**Search among crystals that contain silver for a specified minimum direct gap**

A minimum direct gap of 1.890 eV, to within 0.060 eV, is sought among 10 crystals that contain silver. One candidate at a time is calculated with HSE06@PBE in GPAW 26.7.0. Prior to these calculations, all structures were relaxed using PBE. The candidates are listed below together with their known mean atomic mass.

\begin{tabular}{lrr}
\hline
candidate & structure & mean atomic mass (u) \\
\hline
AgPS3 & C2/m & 47 \\
Li2AgF3 & P6\_3/mcm & 30 \\
NaAgO & I4/mmm & 49 \\
InAgW2O8 & I-4 & 60 \\
AgNO3 & R3m & 34 \\
LiAgCO3 & Pm & 29 \\
Ag2CO3 & P-1 & 46 \\
Na2LiAg2F5 & Imm2 & 36 \\
Ag3SI & R32 & 97 \\
Cs2YAgF6 & Fm-3m & 58 \\
\hline
\end{tabular}

For crystals that contain silver, a smaller minimum direct gap has mostly been found together with a higher mean atomic mass in earlier results, and candidates are chosen on this basis.

1. For AgNO3, the first candidate, a minimum direct gap of 4.131 eV is calculated.
2. Too high a value calls for a higher mean atomic mass, and InAgW2O8, with 60 u, is calculated next, yielding 2.620 eV.
3. As the value lies above the target, Ag3SI is selected, having a higher mean atomic mass of 97 u. It gives 1.863 eV.

This is the crystal that was sought, and the search ends after three runs.